This section finds the biaxial strain in the (100) plane giving IrWO4 (Cmmm) an in-plane stress of 5.777 GPa, within 0.600 GPa, using PBEsol calculations in VASP. The data set contains runs at -1, -0.5, +0.5 and +1 % and at no other settings.

The first run, at -0.5 %, gives -3.232 GPa. +1 % is chosen next. The value so far is too low, and more stretching needs more tensile stress. The run with +1 % gives 5.922 GPa. The result matches 5.777 GPa within the tolerance. The search ends after two runs. An exact value of 5.777 GPa corresponds, by interpolation, to about +0.976 %.